# Matching a target bulk modulus within a set of crystals of the Cu3Au type

The question here is which of 11 crystals of the Cu3Au type has a bulk modulus of 216.17 GPa to within 8.00 GPa. We calculate the bulk modulus candidate by candidate with HSE06, using the unnamed plane-wave code.

The formation energy of each candidate is known from earlier calculations and is listed below.

| candidate | formation energy (eV/atom) |
|---|---|
| CoCu3 | 0.002 |
| VAu3 | −0.137 |
| Zn3Al | 0.043 |
| VRh3 | −0.502 |
| CoPt3 | −0.387 |
| Fe3As | −0.185 |
| CoAg3 | 0.073 |
| Co3Pt | −0.255 |
| TiNi3 | −0.408 |
| CoAu3 | −0.056 |
| VRu3 | −0.097 |

Earlier work on crystals of the Cu3Au type shows that their formation energy and bulk modulus mostly move in opposite directions: a higher formation energy tends to mean a lower bulk modulus. This informs our choice.

1. Calculating CoAg3 first, we find a bulk modulus of 95.57 GPa.
2. The value lies below the target, so we move to Fe3As, whose lower formation energy of −0.185 eV/atom should help. It gives 138.62 GPa.
3. This is too low, so we turn to a crystal with a lower formation energy: CoPt3, whose formation energy is −0.387 eV/atom. It gives 222.20 GPa.

That result lies within the tolerance, which makes this crystal the one sought. The search took three runs in total.